This section searches 12 films that contain oxygen for one with an electron affinity of 2.15 eV, within 0.10 eV, calculating one candidate at a time with RPBE in SIESTA 5.4.2. With PBEsol, the crystal structures had been relaxed prior to the calculations reported here. Known values of band gap, from earlier calculations, are collected in the table below for all candidates.

<table>
<tr><th>candidate</th><th>crystal structure</th><th>film</th><th>band gap (eV)</th></tr>
<tr><td>HfSnO4(010)</td><td>P2_1/m</td><td>6.9 Å</td><td>2.891</td></tr>
<tr><td>Mg5ZnO6(100)</td><td>C2/m</td><td>6.3 Å</td><td>3.384</td></tr>
<tr><td>GeSnO4(001)</td><td>P2_1/c</td><td>9.8 Å</td><td>0.861</td></tr>
<tr><td>AlInO3(010)</td><td>Cc</td><td>6.1 Å</td><td>2.169</td></tr>
<tr><td>Nb2O5(100)</td><td>C2/m</td><td>12.9 Å</td><td>1.156</td></tr>
<tr><td>Mg4ZnO5(001)</td><td>Immm</td><td>22.4 Å</td><td>2.058</td></tr>
<tr><td>ZrO2(001)</td><td>P2_1/c</td><td>10.4 Å</td><td>3.600</td></tr>
<tr><td>AlGaO3(11-20)</td><td>R3c</td><td>4.9 Å</td><td>2.130</td></tr>
<tr><td>LiAlO2(001)</td><td>P4_12_12</td><td>11.0 Å</td><td>4.017</td></tr>
<tr><td>ZrHfO4(001)</td><td>P2/c</td><td>5.3 Å</td><td>3.763</td></tr>
<tr><td>ScPO4(110)</td><td>I4_1/amd</td><td>9.3 Å</td><td>4.193</td></tr>
<tr><td>NaScO2(11-20)</td><td>R-3m</td><td>9.4 Å</td><td>3.396</td></tr>
</table>

Earlier results for films that contain oxygen show that those with a larger band gap mostly have a smaller electron affinity. This guides the choice of candidates. Starting with HfSnO4(010), the calculation gives 3.66 eV. The next candidate, LiAlO2(001), has a larger band gap (4.017 eV), as the last result was too high. It gives 2.20 eV. Since the result falls within the tolerance of the target, this crystal is the answer and the search ends.